This search covers 14 crystals of the NiAs type. The target is a Fermi velocity of 6.1 ×10⁵ m/s, within 0.2 ×10⁵ m/s, and each candidate gets its own LDA run in FLEUR MaX-R8.1. All crystal structures had been relaxed with PBEsol before these calculations.

Each candidate's mean atomic mass is given here:

```
candidate  mean atomic mass (u)
CoSe                      68.95
CoAg                      83.40
MoS                       64.00
NiAg                      83.28
NiBi                     133.84
IrSn                     155.47
CrSb                      86.88
AlP                       28.98
ZnPt                     130.23
TiAs                      61.39
CdAu                     154.69
NiB                       34.75
NiSb                      90.23
NiAs                      66.81
```

For crystals of the NiAs type, those with a higher mean atomic mass mostly have a higher Fermi velocity. We use this to choose the next candidate. We start with IrSn, which gives 7.8 ×10⁵ m/s. Above target. ZnPt has a lower mean atomic mass, 130.23 u, and gives 5.4 ×10⁵ m/s. From the last two results, a straight line gives about 137.59 u for the mean atomic mass. We take NiBi (133.84 u) and get 6.2 ×10⁵ m/s. This crystal fits, and the search is done after three runs.